The aim is to find the biaxial strain in the (001) plane at which the mean nearest-neighbour distance of ZrTiPb2O6 (Pmm2) reaches 2.0383 Å, within 0.0006 Å. Calculations with r2SCAN in the unnamed plane-wave code are used to answer this. Runs can be performed at -1, -0.5, 0, +0.5 and +1 %, and at no settings in between.

Starting from 0 %, the first result is 2.0319 Å. At this point the result is too low. It is known that stretching a crystal usually moves its atoms apart. This points the search toward +1 %, where the value is 2.0384 Å. That value is close enough to the target of 2.0383 Å, and no further runs are needed.